r2SCAN+rVV10 calculations in the unnamed plane-wave code are used to find the biaxial strain in the (100) plane at which ZrHfSe4 (C2/m) has a volume per atom of 26.00 Å³, to within 0.03 Å³. The available settings are 0, +0.5, +1 and +1.5 %, and no runs can be made at other values.

Run 1 at +0.5 % yields 25.61 Å³.

The last result is too low, and stretching a crystal usually gives it more volume. The next run therefore uses +1.5 % and gives 26.00 Å³. That is near enough to 26.00 Å³, so the search ends after two runs.